Biaxial strain in the (0001) plane and the strain normal to the plane of HgCdSe2 (P3m1)

At which biaxial strain in the (0001) plane does the strain normal to the plane of HgCdSe2 (P3m1) reach -0.4 %, within 0.1 %? Calculations with r2SCAN in VASP answer this. The calculations can be done at -1, -0.5, +0.5 and +1 % only.

The search begins at -1 %, with a result of 0.9 %. A value that is too high calls for a change of setting. Since a crystal that is stretched in a plane usually gets thinner across it, the change went toward -0.5 %. This gave 0.5 %.

Drawing a straight line through the last two results gives about +0.62 %. The run at +0.5 %, the nearest setting, yields -0.4 %. This meets the target of -0.4 % within the tolerance. The search ends after three runs.